The question is which of 11 crystals that contain mercury has a density of 4.5 g/cm³, to within 0.2 g/cm³. To answer it, we calculate the density candidate by candidate, using PBE in the unnamed plane-wave code. The mean atomic mass is already known for every candidate. Here it is:

```
candidate	structure	mean atomic mass (u)
HgGeSnO	R3m	102.0
Cd2Hg3Te3Se2	Cm	136.7
Cd2Hg2SeS3	R3m	100.1
NaSc3HgAs4	P-43m	73.1
GaNi5Hg4	P4/m	116.6
Zn2CdHgSe4	Pmm2	95.0
Hg5PbS6	Pm	116.9
Zn6HgO7	C2/m	50.3
ZnHgSiSe4	I-4	87.1
Cd3Hg3Te2SeS3	P31m	114.1
AuHgPb8	C222	205.5
```

For crystals that contain mercury, a higher mean atomic mass mostly goes with a higher density, as earlier results show. That helps us decide which candidate to try. For ZnHgSiSe4, the first one we try, the density is 5.4 g/cm³. Since the result is too high, the next candidate should have a lower mean atomic mass. We take NaSc3HgAs4 (73.1 u) and get 4.4 g/cm³. This is the one we were after, with the target of 4.5 g/cm³ met, and the search ends after two runs.